### Change in volume per atom of Si3Ge2SnC2 (Pm) as a function of pressure, and where it meets the target

Using rev-vdW-DF2 in CP2K 2026.2, I looked for the pressure that brings the change in volume per atom of Si3Ge2SnC2 (Pm) to -8.92 %, to within 0.50 %. Keep in mind that we can run it at 5, 10, 15 and 20 GPa, and at no other setting.

The first setting tried was 20 GPa, and it gave -14.55 %.

Next comes 15 GPa, with a result of -11.89 %. The reason for this choice is that the first run, at an end of the available settings, gave a value that was too low, which leaves only one side open.

Drawing a straight line through the last two results puts the target at roughly 9.4 GPa. The closest setting I could use was 10 GPa, and it gave -8.76 %.

This result is close enough to -8.92 %, so no further runs are needed. The search took three runs in total.